### Crystals that contain carbon: selection by mean nearest-neighbour distance

Among 11 crystals that contain carbon, a crystal with a mean nearest-neighbour distance of 2.185 Å ± 0.030 Å is sought. Candidates are calculated one by one with r2SCAN in the unnamed code. Each candidate is listed with its mean atomic mass, which is already known.

| candidate | mean atomic mass (u) |
|---|---|
| Zr2VC3 (P-3m1) | 44.90 |
| Sn2CO6 (C2) | 38.38 |
| Si4PbC5 (R3m) | 37.96 |
| NbSi4C5 (I-4m2) | 26.53 |
| Cd2AgCCl (P4/mmm) | 76.03 |
| Ge2Sn2C (Cm) | 78.94 |
| Zr3HfC4 (P4/mmm) | 62.53 |
| Ge2BC2 (I4/mmm) | 36.02 |
| HfMo2C3 (P-3m1) | 67.74 |
| Ge3C (P-4m2) | 57.48 |
| Si2Ge3C7 (Cm) | 29.84 |

Earlier results for crystals that contain carbon show that those with a higher mean atomic mass mostly have a larger mean nearest-neighbour distance. This guides the choice of candidates.

The first candidate is Cd2AgCCl. Its mean nearest-neighbour distance comes out as 2.435 Å. The value is above the target. The next candidate, Ge3C, has a lower mean atomic mass (57.48 u) and gives 2.167 Å. The search is complete after two runs: Ge3C gives 2.167 Å.